Among 10 crystals that contain tin, we look for one whose bulk modulus lies within 0.8 GPa of 47.7 GPa. The calculations use CP2K at the optB88-vdW level, one candidate at a time. The formation energy of each candidate is known from earlier calculations and is listed below.

| candidate | formation energy (eV/atom) |
|---|---|
| SiSn (zinc blende) | 0.1741 |
| WSnSe2S2 (P3m1) | −0.3386 |
| SnS2 (CdI2 type) | −0.4816 |
| Sn3Se5S (P3m1) | −0.3193 |
| CsSnICl2 (P4/mmm) | −1.5202 |
| GeSnN2 (R-3m) | 0.5139 |
| SnBiSbTe4 (R3m) | −0.2260 |
| SnPbTeS (P4/mmm) | −0.4196 |
| SnSeS (P3m1) | −0.3723 |
| AuSnAs (C2) | −0.0200 |

Earlier results for crystals that contain tin show that those with a higher formation energy mostly have a higher bulk modulus, and this guides the choice of the next candidate.

We begin with GeSnN2, which gives 128.0 GPa.

Since the value is too high, SnS2 is tried next because of its lower formation energy of −0.4816 eV/atom. Its result is 37.2 GPa.

Linear estimate for the formation energy at the target: about −0.3665 eV/atom. Nearest remaining candidate: SnSeS, at −0.3723 eV/atom, giving 34.1 GPa.

The rule of thumb fails for SnSeS, whose result lies further from the target. The formation energy alone does not decide the outcome, and the search carries on. Since the value is too low, SnBiSbTe4 is tried next because of its higher formation energy of −0.2260 eV/atom. Its result is 31.2 GPa.

Against the rule of thumb, SnBiSbTe4 takes the value further from the target. Clearly the formation energy is not all that matters, and the search goes on. Since the value is too low, AuSnAs is tried next because of its higher formation energy of −0.0200 eV/atom. Its result is 47.2 GPa.

This is the crystal the search was looking for, so it ends here.